At what strain along [001] under uniaxial stress does NiPd2IrGe2 (P-4m2) have a volume per atom of 14.53 Å³, to within 0.01 Å³? I find out with calculations in UPET 0.3.1, using PET-MAD-S 1.6. Only the settings -1.6, -0.8, 0, +0.8 and +1.6 % are open to calculation.

Beginning with 0 %, I get 14.50 Å³. Because stretching a crystal usually gives it more volume, a value that is too low tells me which side to search. I choose +0.8 % and obtain 14.53 Å³. This meets the target of 14.53 Å³ within the tolerance, so no further run is needed.